At which share of Ga replaced by In does the lattice parameter a of Al5Ga3Sb4As4 (Cm) come to 14.6938 Å, within 0.0200 Å? We answered this with PBEsol calculations in the unnamed code. Only 0, 33.3, 66.7 and 100 % are available as settings for the runs.

The run at 100 % gives 14.8189 Å. The result of the first run was too high. That run used a setting at the end of the range, so only one side was left to search. With 33.3 %, the value was 14.6058 Å. From a straight line through the last two results, the target lies at about 61 %. At 66.7 %, the closest setting, the value is 14.7056 Å. This lies within the tolerance, which ends the search after three runs.